A search among crystals that contain tantalum for a given density: progress report

The question is which of 11 crystals that contain tantalum has a density of 5.71 g/cm³, within 0.40 g/cm³. We calculate the density with MACE-MPA-0 in MACE 0.3.16, one candidate at a time. The candidates and their known mean atomic mass are listed in the table.

```
candidate	structure	mean atomic mass (u)
TaNb2Al9	Immm	51
TiTaN2	P-3m1	64
TiTaC2	P4/mmm	63
Ta2B	I4/mcm	124
LaY5Ta2O14	C2/m	53
TaW2N3	Amm2	98
TaNb4N5	C2/m	62
Ta3MoSi2	Fmm2	116
ZrTa5Ge3C3	P3m1	104
KTaO3	R-3	54
HfTaN	Pmn2_1	124
```

For crystals that contain tantalum, previous results suggest that the mean atomic mass and the density tend to rise together: a higher mean atomic mass mostly means a higher density. The search makes use of this.

For the first candidate, TiTaN2, the result is 10.25 g/cm³.

Since the value is too high, we picked TaNb2Al9, which has a lower mean atomic mass of 51 u. The result is 5.48 g/cm³.

With this value inside the tolerance, the search is complete and this crystal is the answer.